Which of 11 crystals that contain phosphorus has a bulk modulus of 195 GPa, within 5 GPa? We calculate the bulk modulus one candidate at a time with PET-OMAD-S in UPET.

The candidates and their formation energy, as obtained in earlier calculations, are:

| candidate | structure | formation energy (eV/atom) |
|---|---|---|
| Al2GaIn3P6 | P1 | -0.348 |
| Al6Sb2AsP3 | P3m1 | -0.339 |
| SrPd2P2 | I4/mmm | -0.898 |
| Ba3Pd6SbAs2P3 | Cm | -0.771 |
| AlInP2 | R3m | -0.362 |
| GaInAsP | Pmm2 | -0.254 |
| Ga4Cu2P2Se3S | C2 | -0.463 |
| Y3Sc2InP6 | P3m1 | -1.308 |
| Ta2AsP | Pc | -0.797 |
| Ta2PC | P6_3/mmc | -0.839 |
| Ga5AsP4 | R3m | -0.379 |

For crystals that contain phosphorus, a lower bulk modulus has mostly been found together with a higher formation energy, and the selection relies on this. We start with Ta2PC, which gives 237 GPa. This is too high, so a crystal with a higher formation energy follows: Ga4Cu2P2Se3S, with -0.463 eV/atom. It gives 74 GPa. From a straight line through the latest two points, the target corresponds to a formation energy of about -0.742 eV/atom. We calculate Ba3Pd6SbAs2P3 (-0.771 eV/atom), the closest match, and obtain 59 GPa. Ba3Pd6SbAs2P3 departs from the rule of thumb, as its result lies further from the target. Factors beyond formation energy play a role. To raise the result, the search moves to a lower formation energy with Ta2AsP (-0.797 eV/atom), which gives 192 GPa. The search concludes with this crystal, which matches the target.